**Selecting one of the films with (100) faces that contain nickel by its maximum atomic spin moment**

Calculations with PBE in GPAW 26.7.0 are run on 9 films with (100) faces that contain nickel, one after the other, until one has a maximum atomic spin moment of 2.84 μB within 0.08 μB.

Earlier calculations provide the density of states near the Fermi level for all candidates. They are listed here.

| candidate | crystal structure | film | DOS within 0.2 eV of the Fermi level (states/eV per atom) |
|---|---|---|---|
| Co3Ni2RhIr2(100) | – | 10 Å, Rh at the surface | 1.3 |
| Ni3Cu(100) | I4/mmm | 3.5 Å | 1.6 |
| Fe2Ni3(100) | – | 7 Å, Ni at the surface | 1.1 |
| Co3NiCu2(100) | C2/m | 8.3 Å | 1.3 |
| AlCo3Ni2Ir2(100) | – | 10 Å, Al at the surface | 1.3 |
| FeNi(100) | P4/nmm | 7.5 Å | 1.1 |
| CoNi3Pt2(100) | C2/m | 19.2 Å | 1.3 |
| Ni5Pt(100) | Cmmm | 7.2 Å | 1.7 |
| Ni5Ag2(100) | C2/m | 15.3 Å | 1.4 |

The choice is guided by earlier results for films with (100) faces that contain nickel. In these, the maximum atomic spin moment is mostly smaller where the density of states near the Fermi level is higher. A first calculation on AlCo3Ni2Ir2(100) gives 1.77 μB. The value is below the target, so we pick a lower density of states near the Fermi level. Fe2Ni3(100) has 1.1 states/eV per atom and gives 2.81 μB. This is the crystal sought. The search ends after two runs.